Our task is to find, among 11 films that contain tellurium, a crystal whose electron affinity is 3.857 eV, within 0.050 eV. We use LDA in GPAW and calculate one candidate after another. Before these calculations, the crystal structures had been relaxed with a different method, PBEsol. Each candidate's band gap is known from earlier calculations, as shown in this table:

```
candidate,crystal structure,film,band gap (eV)
InAuTe2(11-20),P3m1,4.5 Å,1.41
Bi2Sb2Te3Se3(010),C2/m,8.4 Å,0.62
BaSrTe2(110),–,"10 Å, Sr at the surface",1.54
Ge5Te2Se2S(010),Cm,4.0 Å,0.90
SnPb2Te2Se(10-10),P-3m1,15.4 Å,0.40
ZnGa2TeS3(101),–,"9 Å, Te at the surface",1.42
MgZn2CdTe4(010),Cm,11.0 Å,1.66
Pb3Te2S(100),I4/mmm,8.9 Å,0.67
BaTe(110),–,"10 Å, Ba at the surface",1.44
ZnTe(11-20),wurtzite,10.7 Å,1.84
Sn2TeS(010),Cm,4.3 Å,1.08
```

Here is a helpful pattern from earlier results: among films that contain tellurium, the electron affinity mostly falls as the band gap rises. So we let the band gap guide our choice. For Bi2Sb2Te3Se3(010), the first one we try, the electron affinity is 4.132 eV. Too high. So we look for a larger band gap and choose Ge5Te2Se2S(010), at 0.90 eV. Its result is 4.124 eV. Since the result is too high, the next candidate should have a larger band gap. We take InAuTe2(11-20) (1.41 eV) and get 3.884 eV. This is the one we were after, with the target of 3.857 eV met, and the search ends after three runs.